To find, among 14 films that contain tungsten, the one with a density of states near the Fermi level of 0.357 states/eV per atom, within 0.020 states/eV per atom, I calculated the candidates one by one using PBE in the unnamed code.

Each candidate's mean nearest-neighbour distance was already available from earlier calculations, and the table below lists them.

| candidate | crystal structure | film | mean nearest-neighbour distance (Å) |
|---|---|---|---|
| IrWO5(110) | Amm2 | 6.8 Å | 1.812 |
| HfWN2(11-20) | P-6m2 | 5.9 Å | 2.097 |
| RuW2Mo4(001) | – | 10 Å, Ru at the surface | 2.625 |
| Ru3W3S2O10(100) | – | 10 Å, S at the surface | 1.982 |
| W2MoSi4Ge2(110) | Imm2 | 9.3 Å | 2.552 |
| Zr3RuW2Si3(010) | – | 12 Å, Si at the surface | 2.595 |
| WN(11-20) | WC type | 10.0 Å | 2.152 |
| CoWP(001) | Pnma | 13.5 Å | 2.257 |
| HfWO4(010) | Cmmm | 3.5 Å | 2.004 |
| Hf2W10Si15Ge3(010) | – | 12 Å, Hf at the surface | 2.569 |
| ZrWSi2(010) | Pmc2_1 | 20.0 Å | 2.535 |
| Hf2TiWC4(010) | C2/m | 6.4 Å | 2.078 |
| ZrHfW2Si4(010) | – | 10 Å, Hf at the surface | 2.519 |
| W2Mo5(001) | – | 10 Å, Mo at the surface | 2.632 |

In earlier results for films that contain tungsten, the ones with a larger mean nearest-neighbour distance mostly have a higher density of states near the Fermi level too, so I picked candidates with that in mind.

1. My first choice was Hf2W10Si15Ge3(010), and its density of states near the Fermi level turned out to be 0.680 states/eV per atom.
2. To bring the value down, the next candidate needed a smaller mean nearest-neighbour distance, so I took Hf2TiWC4(010) (2.078 Å), which gave 0.411 states/eV per atom.
3. A straight line through the last two results puts the target at a mean nearest-neighbour distance of about 1.979 Å. Of the crystals left, Ru3W3S2O10(100) comes nearest, at 1.982 Å, and it gave 0.345 states/eV per atom.

That makes this crystal the one being looked for, and the search stops here.